Matching a given band gap among crystals of space group P2 that contain oxygen

Which of 12 crystals of space group P2 that contain oxygen has a band gap of 3.63 eV, within 0.20 eV? To answer this, the band gap is computed for each candidate in turn, with PBE in Quantum ESPRESSO. The formation energy of each candidate, known from earlier calculations, is listed in the following table.

<table>
<tr><th>candidate</th><th>formation energy (eV/atom)</th></tr>
<tr><td>Hf3SiGe2O12</td><td>−2.64</td></tr>
<tr><td>HfTiMo2O8</td><td>−2.44</td></tr>
<tr><td>LiAlW2O8</td><td>−2.33</td></tr>
<tr><td>HfSiGeSnO8</td><td>−2.20</td></tr>
<tr><td>InCu3O2</td><td>−0.42</td></tr>
<tr><td>Zr3HfO8</td><td>−3.41</td></tr>
<tr><td>ZrHf2TiO8</td><td>−3.37</td></tr>
<tr><td>LuTa2AlO8</td><td>−3.06</td></tr>
<tr><td>AlAgMo2O8</td><td>−1.84</td></tr>
<tr><td>ZrHfTi2O8</td><td>−3.25</td></tr>
<tr><td>HfTiV2O8</td><td>−2.76</td></tr>
<tr><td>AlAuMo2O8</td><td>−1.71</td></tr>
</table>

Earlier results for crystals of space group P2 that contain oxygen show that a higher formation energy mostly goes with a smaller band gap. This tendency guided the choice of candidates.

For the first candidate, AlAgMo2O8, the band gap comes out as 1.04 eV. The value falls short of the target. The next candidate therefore has a lower formation energy: LuTa2AlO8, at −3.06 eV/atom, which gives 3.67 eV. This crystal is therefore the one sought.